**Which biaxial strain in the (100) plane brings the minimum direct gap of AlGaInP3 (Cm) to a set value**

Using PBE in GPAW, we calculate the minimum direct gap of AlGaInP3 (Cm) at several values of the biaxial strain in the (100) plane until it reaches 1.536 eV, within 0.010 eV. Calculations are available only at -0.75, 0, +0.75 and +1.5 %, so the answer has to be chosen from among these settings.

The first run, at 0 %, gives 1.504 eV. Since the result is too low and a single point gives no direction, a second run at +1.5 % is needed. It yields 1.329 eV. The direction was wrong. Going to the other side, to −0.75 %, yields 1.536 eV. Since this lies within the tolerance of the target value, we stop here, having made three runs in total.

The following table gathers the runs from the steps above, kept in the sequence in which they were made.

```
strain (%)  minimum direct gap (eV)
0                             1.504
1.5                           1.329
−0.75                         1.536
```